### Selecting from crystals of space group I4/m a crystal of given density of states near the Fermi level

Which of 8 crystals of space group I4/m has a density of states near the Fermi level of 0.25 states/eV per atom, within 0.03 states/eV per atom? Calculations with PBEsol in FLEUR MaX-R8.1 answer this, one candidate at a time. Before these calculations were made, the structures had been relaxed with a different method, PBE.

What is known in advance is the mean atomic mass of each candidate, set out below.

\begin{tabular}{lr}
\hline
candidate & mean atomic mass (u) \\
\hline
Pt4Ir & 194.5 \\
VAu4 & 167.8 \\
ZnCu4 & 63.9 \\
ScHf4N5 & 82.9 \\
Ti5Te4 & 83.3 \\
Sr2TiRuO6 & 42.0 \\
HfTi4N5 & 44.0 \\
CrAu4 & 168.0 \\
\hline
\end{tabular}

The candidates are chosen with a rule drawn from earlier results for crystals of space group I4/m, in which those with a higher mean atomic mass have mostly shown a higher density of states near the Fermi level.

The search starts with Ti5Te4, and the result is 0.77 states/eV per atom.

Since the result exceeds the target, we turn to a lower mean atomic mass and take Sr2TiRuO6, with 42.0 u, which gives 0.27 states/eV per atom.

This meets the target 0.25 states/eV per atom within the tolerance, and the search among the crystals concludes after two runs.